Here is a search problem. Which of these 12 crystals of three elements has a volume per atom of 17.10 Å³ to within 0.60 Å³? We answer it with VASP at the PBE+U level, one candidate after another.

We already know the mean atomic mass of every candidate, as listed below.

```
candidate,mean atomic mass (u)
Fe2P3O10 (P2_1/m),24
V4InO10 (C2/m),32
Cr4CdO9 (P4/n),33
Ba5Eu4Mg4 (I4/m),107
ErMn2F8 (I-42m),39
CoSiO3 (R-3),27
NdNiO3 (Pnma),50
NbVO5 (Pnma),32
SrCr4O9 (Pmmn),31
V2Sb2O7 (Imma),42
NiHg2F4 (Imma),77
Gd5CdPd2 (I4/mcm),139
```

Earlier results for crystals of three elements show that those with a higher mean atomic mass mostly have a larger volume per atom. We use this to guide the choice. First up is V4InO10, with a result of 14.15 Å³. Since the result is too low, V2Sb2O7 comes next. Its mean atomic mass of 42 u is higher. The calculation gives 12.30 Å³. So V2Sb2O7 did not behave as the rule of thumb predicts. The mean atomic mass does not tell the whole story, but we continue the search. Being below the target, the result points to a higher mean atomic mass. For NdNiO3 (mean atomic mass 50 u), the calculation gave 11.55 Å³. Contrary to what we expected, NdNiO3 is further from the target. Clearly, more than the mean atomic mass matters. Being below the target, the result points to a higher mean atomic mass. For NiHg2F4 (mean atomic mass 77 u), the calculation gave 17.12 Å³. This crystal fits the target, and the search is done.